## Finding the biaxial strain in the (010) plane that gives Eu2MgO3 (Immm) the wanted density

For Eu2MgO3 (Immm) I looked for the biaxial strain in the (010) plane that gives a density of 7.45 g/cm³, accepting a deviation of up to 0.01 g/cm³. The calculations were done with MACE-MPA-0 in MACE. My runs are limited to -2.4, -1.6, -0.8 and 0 %.

My first setting was 0 %, which gives 7.30 g/cm³. It is known that stretching a crystal usually lowers its density. The value I have is too low, so I stepped to −1.6 % on the appropriate side and obtained 7.45 g/cm³. −1.6 % meets the target with 7.45 g/cm³, so the search ends after two runs.